Which share of Sb replaced by As gives the wanted lattice parameter c for SiSb2O7 (P6_3/m)

Target: a lattice parameter c of 12.78 Å for SiSb2O7 (P6_3/m), within 0.03 Å. The setting to vary is the share of Sb replaced by As. All runs use PBE in VASP 6.6.1. Settings are fixed in advance. They are 0, 25, 50, 75 and 100 %, and runs are possible at these only.

At 50 %, the first calculation gives 13.17 Å. The result lies above the target. A second setting is needed to see the trend. At 0 %, the value is 13.31 Å. The target lies the other way. The next setting is 100 %. It yields 12.79 Å. The target is met. The search ends here, after three runs.